For HfTiS4 (P-3m1), the minimum direct gap depends on the biaxial strain in the (0001) plane. Using rev-vdW-DF2 in VASP, we search for the biaxial strain in the (0001) plane that gives 0.36 eV, within 0.01 eV. Consider only -1, 0, +1 and +2 %, since runs at any other setting are not possible here.

The first run, at 0 %, gives 0.42 eV. Since the value is too high and one run does not fix the direction, a second point is taken at -1 %. It gives 0.46 eV. The value moved away from the target, so we turn to +2 % on the other side. The result is 0.30 eV. A straight line through the last two runs reaches the target at about +0.9 %. The nearest available setting is +1 %, which gives 0.36 eV. Since this agrees with the target 0.36 eV within the tolerance, the search stops here.